At what pressure is the lattice parameter c of Nd2TiZnO6 (P4/mmm) equal to 7.905 Å, within 0.010 Å? We answer with MACE-MPA-0 runs in MACE. We may compute the crystal at 0, 5, 10 and 15 GPa and at no other setting.

The first run, at 10 GPa, gives 7.829 Å. Because pressure usually shortens the lattice parameters, a result that is too low calls for 0 GPa next. It gives 8.007 Å. A linear estimate gives about 5.7 GPa. The nearest setting that can be run is 5 GPa. It gives 7.910 Å. The result meets the target 7.905 Å within the tolerance, so no further run is needed.